Target: a volume per atom of 18.89 Å³ for ZnS (zinc blende), within 0.05 Å³, set by pressure. Runs use WC in ABINIT. Calculations are available only at 0, 1.5, 3 and 4.5 GPa.

At 0 GPa, the first result is 19.20 Å³. With the value too high and given that pressure lowers the volume per atom, the next run uses 1.5 GPa. It gives 18.87 Å³. This meets the target within the tolerance, and no further runs are needed. Exactly 18.89 Å³ lies at about 1.41 GPa, by interpolation between runs.